Among 12 crystals of three elements, we look for one with a Young's modulus of 398.5 GPa within 20.0 GPa. The Young's modulus is calculated for one candidate at a time with r2SCAN+D3(BJ)-ATM in the unnamed code.

For each candidate, the formation energy has been calculated before. These values are summarised in the table that follows.

```json
[
  {"candidate": "MoTeSe", "structure": "R3m", "formation energy (eV/atom)": -0.50},
  {"candidate": "Al6As5P", "structure": "P31m", "formation energy (eV/atom)": -0.62},
  {"candidate": "Al2PN", "structure": "R3m", "formation energy (eV/atom)": -0.81},
  {"candidate": "Ga2SbAs", "structure": "P3m1", "formation energy (eV/atom)": -0.28},
  {"candidate": "SiGeO4", "structure": "P-42_1m", "formation energy (eV/atom)": -2.37},
  {"candidate": "Zn2SnO4", "structure": "spinel", "formation energy (eV/atom)": -1.64},
  {"candidate": "SnSiO4", "structure": "P-42_1m", "formation energy (eV/atom)": -2.30},
  {"candidate": "In4SbN3", "structure": "P-43m", "formation energy (eV/atom)": 0.20},
  {"candidate": "Si3SnO8", "structure": "Immm", "formation energy (eV/atom)": -2.55},
  {"candidate": "TaNbN2", "structure": "P-6m2", "formation energy (eV/atom)": -1.33},
  {"candidate": "Na3LiH4", "structure": "Pm-3m", "formation energy (eV/atom)": -0.32},
  {"candidate": "TiSiO4", "structure": "F-43m", "formation energy (eV/atom)": -3.08}
]
```

Earlier results for crystals of three elements show that those with a higher formation energy mostly have a lower Young's modulus. This guides the choice among the candidates. For Al6As5P, the first candidate, the Young's modulus is 113.4 GPa. Since the value is too low, SnSiO4 is taken next for its lower formation energy of -2.30 eV/atom. The result is 359.5 GPa. A linear estimate gives a formation energy of about -2.57 eV/atom. Among the remaining candidates, Si3SnO8 comes closest at -2.55 eV/atom. It gives 409.7 GPa. This crystal is the one that was sought. Its value matches the target of 398.5 GPa within the tolerance.